### Tuning the volume per atom of AlGa4As4P (Imm2) by share of Ga replaced by In

AlGa4As4P (Imm2), volume per atom. Want 22.2 Å³, within 0.2 Å³. Will scan share of Ga replaced by In. r2SCAN calculations in VASP. Settings are limited to 0, 25, 50, 75 and 100 %. Other values cannot be run.

First run at 100 %: 26.7 Å³. The value from the first run was too high. That run was already at an end of the available settings. So the search moves to the one side left. Next is 75 %, with 25.5 Å³.

A line through the last two points hits the target near 6 %. Closest option is 0 %. Got 22.3 Å³. That is within the tolerance. We stop here.